# A crystal with a chosen density of states near the Fermi level among films with (110) faces

Which of 13 films with (110) faces has a density of states near the Fermi level of 1.33 states/eV per atom, within 0.04 states/eV per atom? The density of states near the Fermi level was calculated with r2SCAN in the unnamed plane-wave code, one candidate at a time. The table lists the mean nearest-neighbour distance of the candidates, as obtained in earlier calculations.

| candidate | crystal structure | film | mean nearest-neighbour distance (Å) |
|---|---|---|---|
| Sc2Ta2GaAs(110) | F222 | 9.1 Å | 2.73 |
| Cu(110) | fcc | 11.3 Å | 2.47 |
| Ca(110) | fcc | 11.7 Å | 3.88 |
| Ta3W2C5(110) | – | 8 Å, W at the surface | 2.00 |
| VO2(110) | – | 13 Å, O at the surface | 1.82 |
| V4SeO7(110) | – | 13 Å, Se at the surface | 1.92 |
| Mo(110) | bcc | 4.5 Å | 2.55 |
| MoSiGe(110) | I4mm | 4.6 Å | 2.51 |
| Al6Ni5Ru5Si4(110) | – | 10 Å, Si at the surface | 2.46 |
| ZrTiSi2Ge2(110) | F222 | 11.0 Å | 2.58 |
| LaAs(110) | rock salt | 6.6 Å | 3.04 |
| SrCu2Sb2(110) | P4/nmm | 4.5 Å | 2.67 |
| V8Au(110) | I4/mmm | 18.8 Å | 2.54 |

Among films with (110) faces, a larger mean nearest-neighbour distance has mostly gone with a higher density of states near the Fermi level in earlier results, and the search uses this. The first candidate is V4SeO7(110), whose density of states near the Fermi level comes out at 0.34 states/eV per atom. Since the value is too low, the next candidate should have a larger mean nearest-neighbour distance. That is LaAs(110), at 3.04 Å, and it yields 0.46 states/eV per atom. Too low, so we looked for a larger mean nearest-neighbour distance. The choice is Ca(110), whose mean nearest-neighbour distance is 3.88 Å, and the result is 1.32 states/eV per atom. The search is finished: this is the crystal that was sought, found after three runs.